At which biaxial strain in the (100) plane does the in-plane stress of HfTi2VS8 (Pmmm) come to 2.11 GPa, within 0.20 GPa? Calculations with SevenNet-0 in SevenNet answer the question. The data set contains runs at -2, -1, +1 and +2 % only.

At -2 %, the first calculation yields -2.41 GPa. The value so far is too low. Since more stretching needs more tensile stress, the search moves to -1 %, which gives -1.19 GPa. From a linear estimate through the last two points, the target lies near +1.7 %. We take +2 %, the nearest setting, and get 2.23 GPa. That matches the target of 2.11 GPa within the tolerance, and the search ends after three runs.

The following table records all runs from this section in the order they ran.

```
strain (%),in-plane stress (GPa)
-2,-2.41
-1,-1.19
2,2.23
```